## MgZn4CuO6 (P3m1): finding the biaxial strain in the (0001) plane that gives the wanted strain normal to the plane

Goal: a strain normal to the plane of 2.89 % for MgZn4CuO6 (P3m1), within 0.30 %, by adjusting the biaxial strain in the (0001) plane. Calculations: PBE, VASP 6.6.1. Runs are possible at -3, -1.5, +1.5 and +3 % and at no other settings.

At +1.5 % the result is -1.55 %. The result so far is too low. Since a crystal that is stretched in a plane usually gets thinner across it, I moved to -3 %, which gives 2.89 %. This lies within the tolerance, which ends the search after two runs.